Using PBEsol in the unnamed code, we calculate the density of states near the Fermi level of 13 films with (001) faces one by one until one comes within 0.1 states/eV per atom of 1.2 states/eV per atom. We start from the mean nearest-neighbour distance of the candidates, which earlier calculations have already provided.

```
candidate      crystal structure                     film  mean nearest-neighbour distance (Å)
Co2Cu(001)                  P2/m                    6.1 Å                               2.3998
ThPd(001)                   Pnma                    5.8 Å                               2.8095
TiC(001)               rock salt                   17.2 Å                               2.1146
NbB(001)                    Cmcm                    9.5 Å                               2.0638
Y(001)                         –   10 Å, Y at the surface                               3.3966
Sr2CrO4(001)              I4/mmm                    6.3 Å                               2.1044
Ni3Se4(001)                 C2/m                   15.8 Å                               2.3319
Ag(001)                      fcc                    6.2 Å                               2.8401
FeNi2Cu(001)                   –   9 Å, Cu at the surface                               2.4475
TiSiGe(001)                 C2/c                    4.3 Å                               2.4997
Nb2Cu3O8(001)                P-1                   17.3 Å                               1.8861
ThSb(001)              rock salt                   12.6 Å                               3.1195
BaSrVO4(001)                   –  13 Å, Ba at the surface                               2.1084
```

The choice is guided by a trend seen in earlier results for films with (001) faces: the ones with a larger mean nearest-neighbour distance mostly have a higher density of states near the Fermi level.

1. The first candidate is NbB(001), and its density of states near the Fermi level comes out as 0.3 states/eV per atom.
2. Too low, so the next candidate should have a larger mean nearest-neighbour distance. We take ThPd(001) (2.8095 Å) and get 1.4 states/eV per atom.
3. Too high, so the next candidate should have a smaller mean nearest-neighbour distance. We take TiSiGe(001) (2.4997 Å) and get 0.8 states/eV per atom.

After three runs, the search ends without a hit. The results and the search rule point to a mean nearest-neighbour distance between 2.4997 Å and 2.8095 Å for the crystal we are after, and no candidate left on the list sits there. Closest result: ThPd(001), with 1.4 states/eV per atom.